## Tuning the density of HfZn2GeO6 (R3) by biaxial strain in the (0001) plane

This section searches for the biaxial strain in the (0001) plane that brings the density of HfZn2GeO6 (R3) to 7.52 g/cm³, within 0.01 g/cm³. All runs use PBEsol in VASP 6.6.1. Only the settings -0.8, 0, +0.8 and +1.6 % are open to us for calculations.

The search starts at 0 %, where the result is 7.46 g/cm³.

So far the result is too low. We know that stretching a crystal usually lowers its density. This points to -0.8 %, which yields 7.52 g/cm³.

Since the value is within the tolerance, the search ends.